For W2MoS6 (P3m1), we search for the biaxial strain in the (0001) plane that gives a strain normal to the plane of -1.03 %, within 0.20 %, using rVV10 as implemented in the unnamed plane-wave code. We compute this quantity only at -3, -1.5, +1.5 and +3 %.

Starting at -1.5 %, we obtain a value of 0.91 %.

So far the value is too high. The known trend that a crystal that is stretched in a plane usually gets thinner across it points toward +1.5 %, and the run there produces -0.89 %.

This result lies within the tolerance, and the search ends.